We want a volume per atom of 14.41 Å³ for MgO (Pm-3n), within 0.03 Å³. The setting to change is the biaxial strain in the (001) plane. All runs are PBE calculations in VASP. The choice is limited to -3, -2, -1 and 0 %. A run at a setting in between is not possible.

Our first calculation is at 0 %. It yields 14.85 Å³.

With the value too high, and knowing that stretching a crystal usually gives it more volume, we choose −1 %. This run gives 14.63 Å³.

A straight line through the last two runs reaches the target at about −2.0 %. The nearest available setting is −2 %. It gives 14.42 Å³.

This meets the target. The search is over after three runs.